This section describes a search among 9 crystals of four elements for a mean nearest-neighbour distance of 1.9500 Å (tolerance 0.0300 Å). Candidates were calculated sequentially with PW91 in SIESTA.

Known values of mean atomic mass for the candidates are collected in the table below.

```
candidate,structure,mean atomic mass (u)
Zr2HfTiO8,C222,44.7
Ga6SbAs2P3,P3m1,65.2
Ag2ReTcO8,I-4,52.2
MgCd4Te2Se3,R3m,96.6
MnCoNi5Pd,Pmm2,64.2
AlInSbAs,P3m1,84.6
CdHgSeS,P3m1,106.0
TaNbAg2O6,R3,58.6
ScInCu2O4,P2/m,43.9
```

Previous results for crystals of four elements show a general tendency for the mean nearest-neighbour distance to be larger when the mean atomic mass is higher, and candidates were chosen with this in mind. For MnCoNi5Pd, taken first, the result is 2.5253 Å. This is too high, so a crystal with a lower mean atomic mass was chosen next: ScInCu2O4, with a mean atomic mass of 43.9 u. It gives 1.9325 Å. This is the crystal sought, identified after two runs.